This search determines the pressure that brings the entropy at 298 K of MgO (rock salt) to 14.0 J/(K·mol of atoms), within 0.1 J/(K·mol of atoms). Calculations use PBE and are performed in VASP 6.6.1. Runs are available only at the following settings: 0, 1.5, 3 and 4.5 GPa.

The initial calculation at 4.5 GPa yields 13.5 J/(K·mol of atoms). First run: boundary setting, value too low. Consequently only one direction is open. The next run, with 1.5 GPa, returns 14.0 J/(K·mol of atoms). The tolerance is met. No further runs are made.